## Screening crystals of space group R3m by density

The aim is a crystal with a density of 5.153 g/cm³, within 0.090 g/cm³, chosen from 10 crystals of space group R3m. Candidates are calculated one by one with SevenNet-l3i5+D3(BJ) in SevenNet 0.13.0. The table below lists the mean atomic mass of each candidate, which is already known.

| candidate | mean atomic mass (u) |
|---|---|
| In4Se3S | 91.03 |
| ZnCdTe2 | 108.25 |
| KYI2F2 | 69.97 |
| Al2SbP | 51.67 |
| AlInSbP | 73.63 |
| Cd2SeS | 83.96 |
| Mg2PI | 51.62 |
| Li2AlGaGe2 | 42.64 |
| As2Te2Se | 96.80 |
| AlSbTeSe2 | 86.86 |

For crystals of space group R3m, I know from earlier results that the density mostly rises with the mean atomic mass. Where I need a higher density, I pick a candidate whose mean atomic mass is higher.

To begin, I calculate As2Te2Se and obtain a density of 6.506 g/cm³. Too high, then. I move to KYI2F2, whose mean atomic mass is lower at 69.97 u, and get 4.262 g/cm³. A linear estimate from the last two runs gives a mean atomic mass of about 80.62 u. The closest candidate still available is Cd2SeS, at 83.96 u, and it comes out at 5.169 g/cm³. That meets the target 5.153 g/cm³ within the tolerance, so the search ends with this crystal.